# Locating the biaxial strain in the (001) plane at which ZrTiGe2 (Pmma) attains a prescribed strain normal to the plane

Calculations with PBEsol in GPAW are used to determine the biaxial strain in the (001) plane at which ZrTiGe2 (Pmma) attains a strain normal to the plane of -3.49 %, to within 0.30 %. Only the settings -2, -1, +1 and +2 % are open to calculation, which means that the value in question has to be located within this fixed set.

We begin at -2 %, where the calculation gives 2.28 %.

It is known that a crystal that is stretched in a plane usually gets thinner across it. With the current value too high, this fixes the side on which the search must continue, and the run with +1 % returned -1.53 %.

A straight line through the last two runs reaches the target at about +2.5 %. The nearest available setting is +2 %, which gives -3.33 %.

The result falls within the tolerance of the target, and the search is complete after three runs.